Which of 15 crystals that contain magnesium has a density of 5.01 g/cm³, within 0.20 g/cm³? The density is calculated for one candidate at a time, with PBEsol in VASP.

The candidates and their known mean atomic masses are listed below.

| candidate | structure | mean atomic mass (u) |
|---|---|---|
| MgZn3Te2Se2 | P3m1 | 79.2 |
| Mg3HgSe2S2 | Cmm2 | 61.9 |
| Mg2Zn2OF6 | Pmmn | 28.1 |
| MgMnF4 | Cmmm | 25.9 |
| Mg3Si | P6_3/m | 25.2 |
| Mg3Pd | Cu3Au type | 44.8 |
| MgHf2ZnO6 | R3 | 54.3 |
| Mg2Ni3O8 | P6_3mc | 27.1 |
| Mg3Zn2Se5 | Immm | 59.9 |
| Mg2ZnCdSe4 | C2/m | 67.8 |
| BaMgIrO4 | I4mm | 59.7 |
| BaNa2MgP2O8 | P-3m1 | 28.4 |
| MgZn7O8 | P3m1 | 38.1 |
| Mg7ZnTeSeS6 | Cm | 39.7 |
| Mg10AlAs | Amm2 | 28.7 |

Among crystals that contain magnesium, a higher mean atomic mass mostly goes with a higher density. This follows from earlier results and guides the search.

We start with Mg2ZnCdSe4, which gives 5.52 g/cm³. This is too high, so the next candidate has a lower mean atomic mass: Mg3Zn2Se5, with 59.9 u. It gives 5.10 g/cm³. This matches the target of 5.01 g/cm³. The search stops with this crystal.